Finding the strain along [0001] under uniaxial stress that gives TeO3 (R-3c) a chosen band gap

Sought: the strain along [0001] under uniaxial stress at which TeO3 (R-3c) has a band gap of 2.95 eV, within 0.02 eV. Calculations with GLLB-SC in GPAW 26.7.0. Prior structure relaxation: r2SCAN. Runs are possible only at -1.5, 0, +1.5 and +3 %.

Run 1 at 0 %: 3.09 eV.
The result is too high, but a single run does not give the direction. At -1.5 %: 3.20 eV.
The last two runs, joined by a straight line, put the target near +1.9 %. At +1.5 %, the closest setting available: 2.96 eV.
That matches 2.95 eV within tolerance, and the search stops here, after three runs.